## What strain along [010] under uniaxial stress gives InPO4 (Pnma) the density we want?

At which strain along [010] under uniaxial stress does the density of InPO4 (Pnma) reach 4.724 g/cm³, give or take 0.006 g/cm³? Calculations with r2SCAN in VASP 6.6.1 can answer that. Runs are possible at -2.4, -1.2, 0, +1.2 and +2.4 %, and at no other settings.

The search opens at 0 %, with a result of 4.669 g/cm³.

With the current value too low, we can use a simple physical fact. Stretching a crystal usually lowers its density. Following this, the search moves to -1.2 % and obtains 4.697 g/cm³.

The last two runs, joined by a straight line, reach the target at roughly -2.4 %. So the next run is at -2.4 %, the nearest setting available, giving 4.725 g/cm³.

That is close enough, and the search ends.

All of the runs mentioned so far are collected below, in the order they were done.

| strain (%) | density (g/cm³) |
|---|---|
| 0 | 4.669 |
| -1.2 | 4.697 |
| -2.4 | 4.725 |